Exercise: at which strain along [100] under uniaxial stress does the density of MnCu2 (Pnma) reach 7.92 g/cm³, within 0.01 g/cm³? We answer this with calculations using PBE in GPAW. Only the following settings can be computed: 0, +1.5, +3 and +4.5 %.

The first setting is 0 %. The value there is 8.01 g/cm³. We have a value that is too high. It is known that stretching a crystal usually lowers its density. This points to +1.5 % as the next setting. That run gives 7.97 g/cm³. By a linear estimate, the target is reached at about +3.4 %. We take +3 %, the nearest setting. The run gives 7.94 g/cm³. A straight line through the last two runs reaches the target at about +4.0 %. The nearest setting available is +4.5 %. It gives 7.92 g/cm³. That is within the tolerance, and no further run is needed.